**Screening point defects in crystals that contain silicon by change in volume per atom**

We want a crystal among 9 point defects in crystals that contain silicon whose change in volume per atom is -3.3 % to within 0.1 %. Each candidate is calculated separately with revPBE in GPAW.

The table lists the distance to the site's neighbours of each candidate, taken from earlier calculations.

| candidate | crystal structure | defect | mean distance to neighbours (Å) |
|---|---|---|---|
| PtSi | Pnma | 25% Al | 2.6560 |
| TiSiGe | P2 | 25% Sc | 2.9654 |
| Si3SnC4 | P-43m | P-doped, cell of 32 atoms | 1.8452 |
| Si2GeC | P3m1 | 25% Ga | 2.1198 |
| V3Si | Pm-3n | 25% As | 2.6785 |
| Si5Ge3 | P3m1 | P-doped, cell of 32 atoms | 2.4076 |
| Si3Ge | Pmm2 | 11.1% Ga | 2.4734 |
| Si | diamond | P-doped, cell of 32 atoms | 2.3650 |
| NiSi2 | fluorite | As-doped, cell of 24 atoms | 2.4395 |

Among point defects in crystals that contain silicon, a larger distance to the site's neighbours has mostly gone with a larger change in volume per atom in earlier results, and the search uses this.

1. P-doped Si is calculated first and gives -0.9 %.
2. This is too high, so the next candidate has a smaller distance to the site's neighbours: Si2GeC with 25% Ga, at 2.1198 Å. It gives 2.6 %.
3. The result for Si2GeC with 25% Ga moved away from the target, against the rule of thumb, so the distance to the site's neighbours is not all that counts. The search continues. Since the value exceeds the target, we pick P-doped Si3SnC4, with a smaller distance to the site's neighbours of 1.8452 Å. Its result is -3.3 %.

This is the crystal the search was looking for. It took three runs.